## Results of the density search over crystals of four elements

Which of the 12 crystals of four elements has a density of 4.830 g/cm³, give or take 0.100 g/cm³? I checked one candidate at a time with PBE+D3 calculations in VASP 6.6.1. Below is the mean atomic mass of each candidate, which was known beforehand.

| candidate | structure | mean atomic mass (u) |
|---|---|---|
| AlIn7As6P2 | Pm | 83.9 |
| Sr6SnPbO2 | P4/mmm | 88.4 |
| Al3Ga2InP6 | P31m | 43.4 |
| ZnBe3SeS3 | R3m | 33.4 |
| ZnCd2Hg2Te5 | Imm2 | 132.9 |
| NaBiBr2F2 | P4mm | 71.6 |
| Na2InAgO2 | I4mm | 50.1 |
| ZnHgTeSe | Pmm2 | 118.1 |
| Ga4In2SbAs5 | P3m1 | 83.7 |
| Cd3Hg3Se5S | P3m1 | 113.8 |
| CdSnAsP | I2_12_12_1 | 84.3 |
| Al2GaInSb4 | R3m | 90.7 |

Earlier results for crystals of four elements show that those with a higher mean atomic mass mostly have a higher density as well, so I used that to guide the choice.

I started with AlIn7As6P2, which gave 5.096 g/cm³. To bring the value down, I chose NaBiBr2F2, with a lower mean atomic mass of 71.6 u, and it gave 6.002 g/cm³. Contrary to the rule of thumb, NaBiBr2F2 ended up further from the target, so other things besides the mean atomic mass matter too. To bring the value down, I chose ZnBe3SeS3, with a lower mean atomic mass of 33.4 u, and it gave 3.424 g/cm³. The last two results, joined by a straight line, point to a mean atomic mass of about 54.2 u. Among those left, Na2InAgO2 is closest with 50.1 u. Its result was 4.778 g/cm³. That matches the target of 4.830 g/cm³, so the search among the crystals ended here after four runs.